## Crystals of space group R-3c that contain oxygen screened for a prescribed volume per atom

The aim is to identify which of 16 crystals of space group R-3c that contain oxygen has a volume per atom of 8.64 Å³ within 0.20 Å³. Candidates are calculated one after another with MACE-MPA-0 in MACE.

For all candidates, the mean atomic mass is available in advance, as listed below.

| candidate | mean atomic mass (u) |
|---|---|
| Al2O3 | 20.4 |
| HfZnO3 | 58.4 |
| HgPbO3 | 91.2 |
| Cr2O3 | 30.4 |
| YTiO3 | 37.0 |
| CoCO3 | 23.8 |
| ScGaO3 | 32.5 |
| TiBiO3 | 61.0 |
| ScCoO3 | 30.4 |
| YGaO3 | 41.3 |
| Ba4PdO6 | 68.3 |
| LaGaO3 | 51.3 |
| LaTiO3 | 47.0 |
| GdAlO3 | 46.4 |
| LuAlO3 | 50.0 |
| NdAlO3 | 43.8 |

Candidates are selected using a trend found in earlier results for crystals of space group R-3c that contain oxygen: those with a higher mean atomic mass mostly have a larger volume per atom. A first calculation is made for YTiO3, yielding 11.77 Å³. This result is above the target, so a crystal with a lower mean atomic mass is taken next: Al2O3, whose mean atomic mass is 20.4 u. It gives 8.74 Å³. Since 8.74 Å³, obtained for Al2O3, is within the accepted tolerance, Al2O3 is taken as the result of the search.